Here the question is which crystal among 16 crystals that contain phosphorus reaches a band gap of 2.090 eV, within 0.060 eV. We calculate the band gap candidate by candidate with HSE06 in VASP. Before starting, we gather the volume per atom of each candidate from earlier calculations in the following table.

| candidate | structure | volume per atom (Å³) |
|---|---|---|
| MgPbP2 | I-42d | 26.204 |
| AlGa3Sb3P | R3m | 26.643 |
| AlGa2As2P | Imm2 | 21.996 |
| Na3P | ReO3 type | 41.108 |
| In3AuP2Te2 | P-4m2 | 29.213 |
| Ga3As2P | I-4m2 | 22.015 |
| Al4GaAsP4 | Cm | 20.900 |
| InB4Sb4P | I-4 | 18.820 |
| CaPbP2 | I-42d | 29.663 |
| Zn2GeSnP4 | I-4 | 21.405 |
| SrMg2P2 | P-3m1 | 23.094 |
| LiIn3P2Te2 | P-4m2 | 28.945 |
| Al8Ga2Sb5AsP4 | C2 | 24.778 |
| MgBe2P2 | P-3m1 | 14.138 |
| ScZn2PN4 | I-4 | 11.381 |
| Zn2P3C2N | Cc | 21.120 |

Since earlier results for crystals that contain phosphorus show that those with a larger volume per atom mostly have a smaller band gap, we let the volume per atom guide our choice.

As a first candidate we take ScZn2PN4, which gives 3.397 eV.

The result lies above the target. Following the rule of thumb, we pick a crystal whose volume per atom is larger, namely SrMg2P2 (23.094 Å³), and obtain 2.114 eV.

With this result the search is over, because this crystal is the one being sought.